Search for a specified Drude plasma energy among crystals of space group P-6m2 that contain antimony

The objective is to find, among 9 crystals of space group P-6m2 that contain antimony, a crystal whose Drude plasma energy is 7.6 eV within 0.1 eV. Each candidate is calculated separately with PBEsol in VASP 6.6.1.

For each candidate, the volume per atom is already known from previous calculations and is listed below.

```
candidate   volume per atom (Å³)
Cu2AgSb                   17.374
InAg2Sb                   22.363
InAu2Sb                   22.359
BaPtSb                    29.028
Ag2AuSb                   19.186
Sr2NiCuSb2                24.994
Cu2SnSb                   18.649
InPd2Sb                   19.779
InCu2Sb                   18.326
```

Among crystals of space group P-6m2 that contain antimony, a larger volume per atom has in earlier results mostly gone with a lower Drude plasma energy. The choice of candidates is guided accordingly.

The initial candidate is InAg2Sb, which gives 6.5 eV.

The result lies below the target, so InPd2Sb is taken next because of its smaller volume per atom of 19.779 Å³. It gives 6.5 eV.

Since the result falls short of the target, the next candidate should have a smaller volume per atom. This is Cu2AgSb (17.374 Å³), which gives 7.6 eV.

This is the crystal that was sought, and the search ends.